### A crystal with a chosen maximum atomic spin moment among crystals of space group C2/m that contain oxygen

To identify which of 14 crystals of space group C2/m that contain oxygen has a maximum atomic spin moment of 3.92 μB within 0.10 μB, we calculate the candidates one at a time with PBEsol in GPAW 26.7.0.

Earlier calculations provide the volume per atom for every candidate, as the following table shows.

```
candidate  volume per atom (Å³)
Sr2MnTeO6                 12.84
Ta2MnSnO8                 14.36
Ca3MnO4                   12.83
CuCrO2                    10.54
MnH4Cl2O2                 12.83
KCrO2                     11.69
AlRuBi2O6                 11.67
CrPtO2                    10.77
MnH4Br2O2                 14.49
HfV3O8                    10.45
TaFeO4                    12.88
CuSnO3                    12.25
CrAgO2                    11.55
TaFePb2O6                 12.68
```

Earlier results for crystals of space group C2/m that contain oxygen show that those with a larger volume per atom mostly have a larger maximum atomic spin moment, and this trend guides the choice among the candidates.

A first calculation for Sr2MnTeO6 gives 4.22 μB.

To bring the value down, we select TaFePb2O6, whose volume per atom of 12.68 Å³ is smaller, and obtain 3.96 μB.

The result identifies this crystal as the one sought.